For SiPbAsP (R3m), the pressure is varied until the density comes within 0.04 g/cm³ of 6.44 g/cm³, with each setting calculated in VASP 6.6.1 at the rev-vdW-DF2 level. No setting other than 0, 2, 4 and 8 GPa can be used in a run.

At 0 GPa, a value of 6.03 g/cm³ is obtained in the first run.

The next setting is 4 GPa, since the value so far is too low and pressure raises the density. The run with 4 GPa returns 6.43 g/cm³.

The search therefore ends, the target of 6.44 g/cm³ having been reached within the tolerance after two runs.